Among 10 crystals of three elements, we want one with a band gap of 3.28 eV, accepting a deviation of up to 0.10 eV. The candidates are run one by one with PBE+D3 in ABINIT. Before these calculations, the structures had already been relaxed with PBE+D3(BJ).

The following table lists the mean atomic mass of each candidate, known before the search.

| candidate | structure | mean atomic mass (u) |
|---|---|---|
| LiH2N | Pccn | 5.7 |
| BiSbI6 | R3 | 136.5 |
| SnSeS | P3m1 | 76.6 |
| Sb4Se3S3 | P2/m | 82.0 |
| BiSbSe3 | R3m | 113.5 |
| As2Te2Se | C2/m | 96.8 |
| LiH2N | Fddd | 5.7 |
| In2TeSe | Cm | 109.1 |
| LiH2N | P-42_1m | 5.7 |
| Sn2Se3S | P3m1 | 84.4 |

Among crystals of three elements, a higher mean atomic mass has mostly gone together with a smaller band gap in earlier results. That trend helps decide which candidate to try next. The first candidate is BiSbSe3, and its band gap comes out as 0.00 eV. The result is below the target, which points to a crystal with a lower mean atomic mass. Next is LiH2N (Pccn) (5.7 u), giving 3.25 eV. This is within the tolerance, so this crystal is the one sought.